**TiB2 (P6/mmm): setting the maximum zone-centre vibration frequency by share of Ti replaced by Zr**

For TiB2 (P6/mmm), the maximum zone-centre vibration frequency depends on share of Ti replaced by Zr. Which value gives 915.3 cm⁻¹, within 7.0 cm⁻¹? PBEsol calculations in VASP decide. Only a limited set of settings is available. It consists of 0, 33.3, 66.7 and 100 %.

At 100 %, the first run gives 781.3 cm⁻¹. At the end of the range, the first run gave a value that is too low. That leaves settings on one side only. Next is 66.7 %, which gives 830.9 cm⁻¹. Next comes a linear estimate. The last two runs point to about 10 %. At 0 %, the closest setting, the result is 911.6 cm⁻¹. This is within the tolerance. The search ends.

For reference, every run is listed below in sequence.

| share replaced (%) | max. vibration at Γ (cm⁻¹) |
|---|---|
| 100 | 781.3 |
| 66.7 | 830.9 |
| 0 | 911.6 |